Find the pressure for which the lattice parameter c of Ga4Cl7 (R-3m) equals 40.483 Å, within 0.200 Å. The calculations use PBEsol and run in VASP. The allowed settings are 0, 2, 4 and 6 GPa. We cannot run a calculation at any other setting.

First, a run at 6 GPa. This gives 39.025 Å. We have a value that is too low. It is known that pressure usually shortens the lattice parameters. This points to 2 GPa as the next setting. That run gives 40.577 Å. This meets the target of 40.483 Å within the tolerance. The search took two runs.